### Finding the strain along [010] under uniaxial stress that gives Si3GeO8 (Cmmm) the wanted band gap

This entry searches for the strain along [010] under uniaxial stress at which the band gap of Si3GeO8 (Cmmm) is 3.581 eV, allowing 0.010 eV. PBE calculations in VASP supply the values. For reference, the settings that can be run are -2.25, -1.5, -0.75 and 0 %. Values in between cannot be computed directly.

The first run, at 0 %, gives 3.550 eV. The starting point was the extreme setting, and the value it produced was too low. Because no setting lies further out, the remaining candidates are all on one side. Running -1.5 % gives 3.693 eV. Between -1.5 % and 0 % the value passes the target, so -0.75 % is next. It gives 3.620 eV. The available settings do not allow a result within the tolerance of the target. The two neighbours -0.75 % and 0 % bracket the target of 3.581 eV, but both miss it. The better of them is 0 %, with 3.550 eV. Drawing a straight line between their results, the target is reached at about -0.33 %.